## Which of the films with (010) faces has the wanted density of states near the Fermi level

The target is a density of states near the Fermi level of 0.64 states/eV per atom, within 0.02 states/eV per atom. There are 8 films with (010) faces to choose from. Candidates are calculated one by one, using PBE in VASP.

We start from known values. Earlier calculations give the mean nearest-neighbour distance of all candidates, listed here.

```
candidate      crystal structure                     film  mean nearest-neighbour distance (Å)
PtIrSi2(010)              P2_1/m                    8.9 Å                                2.375
W3Mo(010)                   Immm                    6.8 Å                                2.693
ZrHfTiN3(010)               Imm2                    9.0 Å                                2.145
Ta3CN2(010)                 Amm2                   18.5 Å                                2.078
TaIrSi2(010)              Pmn2_1                   11.2 Å                                2.503
HfTaSi(010)                 Amm2                    3.5 Å                                2.641
Ni2Ge(010)                  Pnma                    5.8 Å                                2.389
NiPtSi2(010)                   –  12 Å, Pt at the surface                                2.336
```

For films with (010) faces, earlier results link two properties. When the mean nearest-neighbour distance is larger, the density of states near the Fermi level is mostly higher. The search follows this trend. The first calculation is for PtIrSi2(010). It gives a density of states near the Fermi level of 0.43 states/eV per atom. The value is too low. The next crystal, TaIrSi2(010), has a larger mean nearest-neighbour distance: 2.503 Å. It gives 0.63 states/eV per atom. The value lies within the tolerance. The crystal we wanted has been found.